To find the biaxial strain in the (010) plane at which AlGa5N6 (Cm) has a volume per atom of 11.909 Å³, within 0.030 Å³, a series of SevenNet-l3i5 calculations was run in SevenNet 0.13.0. Only the settings 0, +0.8, +1.6 and +2.4 % were available for the runs.

The first run, at 0 %, gives 11.556 Å³. At this point the result is too low. It is known that stretching a crystal usually gives it more volume. This points the search toward +1.6 %, where the value is 11.821 Å³. According to a straight line through the previous two runs, the target lies at about +2.13 %. At +2.4 %, the setting closest to this, the calculation gives 11.960 Å³. Both neighbouring settings, +1.6 % and +2.4 %, miss the tolerance, although the target of 11.909 Å³ lies between their results. The search therefore reports +2.4 % as the closest, with 11.960 Å³. Interpolating linearly between the two results gives an estimate of about +2.11 %.

The following table gathers every run from the preceding description, in chronological order.

| strain (%) | volume per atom (Å³) |
|---|---|
| 0 | 11.556 |
| 1.6 | 11.821 |
| 2.4 | 11.960 |